### Matching a given formation energy among crystals that contain nitrogen

The formation energy of 10 crystals that contain nitrogen is calculated one candidate at a time, with PBEsol in VASP, until one comes within 0.04 eV/atom of -0.70 eV/atom.

For each candidate, the volume per atom has been determined in earlier calculations:

```
candidate    structure  volume per atom (Å³)
Ti3VC2N2           R3m                   9.3
HfW3C2N2          Pmm2                  10.6
ScTiN2            R-3m                  10.1
Ta3Nb3CN5         P4mm                  10.6
YIn5N6           P-3m1                  12.9
NbAlN2             P-6                  10.6
HfCr2CN2        I4/mmm                   9.9
Sr2HN             R-3m                  19.3
GaIn2BN4            Pm                  11.6
Sc2Al3Ga2N7         Cm                   9.5
```

Earlier results for crystals that contain nitrogen show that a larger volume per atom mostly goes with a higher formation energy. This tendency guided the choice of candidates.

1. ScTiN2 is calculated first and gives -2.04 eV/atom.
2. Since the result is too low, Sr2HN is chosen next for its larger volume per atom of 19.3 Å³. Its calculated value is -0.71 eV/atom.

Its value lies within the tolerance, and it is thus the crystal sought.